Calculations with r2SCAN in GPAW are used to determine the biaxial strain in the (100) plane at which the in-plane stress of W2MoSi6 (C222) equals -9.5 GPa, within 0.9 GPa. It is assumed that runs are possible at -1.6, -0.8, +0.8 and +1.6 % and at no other settings.

First, the calculation is carried out at -0.8 %. The result is -4.4 GPa. The next setting is fixed by the observation that more stretching needs more tensile stress. As the present value is too high, the run is made at -1.6 %. It gives -9.2 GPa. This is within the tolerance, and the search is ended.